**Matching a wanted longitudinal speed of sound among crystals of four elements**

Here the aim is to find, among 8 crystals of four elements, one with a longitudinal speed of sound of 6.4 km/s, within 0.1 km/s. The calculations use SevenNet-0 in SevenNet 0.13.0 and cover one candidate at a time. For each candidate, the known mean atomic mass is listed below.

```json
[
  {"candidate": "La2LuY3O9", "structure": "Cm", "mean atomic mass (u)": 57.57},
  {"candidate": "MgZnCdO3", "structure": "Cm", "mean atomic mass (u)": 41.68},
  {"candidate": "Ti3Co2PdGe3", "structure": "Amm2", "mean atomic mass (u)": 65.09},
  {"candidate": "Mg4Zn3NiO8", "structure": "P3m1", "mean atomic mass (u)": 30.00},
  {"candidate": "MgSc2N2F2", "structure": "F-43m", "mean atomic mass (u)": 25.75},
  {"candidate": "TiPbSeO2", "structure": "P4/mmm", "mean atomic mass (u)": 73.21},
  {"candidate": "Co3W3Si2Ge", "structure": "P-62m", "mean atomic mass (u)": 95.24},
  {"candidate": "NaLiTa2O6", "structure": "Cmmm", "mean atomic mass (u)": 48.78}
]
```

Earlier work on crystals of four elements gives a rule. A higher mean atomic mass mostly means a lower longitudinal speed of sound. The search follows this rule.

1. Ti3Co2PdGe3 is the first candidate. Its longitudinal speed of sound is 5.2 km/s.
2. The result is too low. The next candidate is MgSc2N2F2, with a lower mean atomic mass of 25.75 u. It gives 6.6 km/s.
3. By a linear estimate, the target needs a mean atomic mass of about 31.37 u. Among the remaining crystals, Mg4Zn3NiO8 is closest (30.00 u). It gives 6.4 km/s.

This crystal is the one sought. The search took three runs.